This section looks for the strain along [1-100] under uniaxial stress that gives AlN (wurtzite) a minimum direct gap of 5.50 eV, within 0.01 eV. All runs use HSE06@PBE in GPAW. These calculations start from structures relaxed with PBEsol. Calculations are available only at -0.5, 0, +0.5 and +1 %.

A first calculation at -0.5 % yields 5.58 eV. The first run used an extreme setting. Its value was too high. Only settings on one side remain. The next run uses 0 %. It gives 5.54 eV. The straight line through the last two points gives +0.50 %. The nearest possible setting is +0.5 %. There the value is 5.50 eV. The target of 5.50 eV is reached within the tolerance. The search ends after three runs.

Below, each run appears as one row. The rows follow the order in which the runs were made.

\begin{tabular}{lr}
\hline
strain (\%) & minimum direct gap (eV) \\
\hline
-0.5 & 5.58 \\
0 & 5.54 \\
0.5 & 5.50 \\
\hline
\end{tabular}